**Finding the biaxial strain in the (0001) plane that gives ZrNbN2 (P-6m2) the wanted density**

At which biaxial strain in the (0001) plane does the density of ZrNbN2 (P-6m2) come to 7.618 g/cm³, within 0.010 g/cm³? We answer this with optB88-vdW calculations in SIESTA. The workflow supports runs at -1, -0.5, 0, +0.5 and +1 % and at no other settings.

To begin with, we calculate at 0 % and get 7.673 g/cm³. The value so far is too high. Since stretching a crystal usually lowers its density, the next setting to try is +0.5 %, which gave 7.617 g/cm³. With that, the result is within the tolerance and the search is done.